Finding the biaxial strain in the (001) plane that gives K3TaNb2O9 (Cm) the minimum direct gap we want

Our goal here is a minimum direct gap of 2.60 eV for K3TaNb2O9 (Cm), within 0.03 eV. We vary the biaxial strain in the (001) plane and calculate each setting with PBE in CP2K 2026.2. We don't relax the structures in these runs. That step uses PBEsol, a different method, and happens first. The settings we can actually compute are 0, +1, +2 and +3 %, and that is the full list.

We begin with +1 %, which gives 2.37 eV. We need a higher value but can't tell the direction from one run, so we check +2 %. It gives 2.51 eV. A straight line through the last two runs hits the target at about +2.6 %. The nearest setting we can use is +3 %, and it gives 2.67 eV. The target of 2.60 eV falls between the results for +2 % and +3 %, two neighbouring settings, but neither result lands within the tolerance. The closer one is +3 %, at 2.67 eV. If we draw a straight line between the two results, it reaches 2.60 eV at about +2.6 %.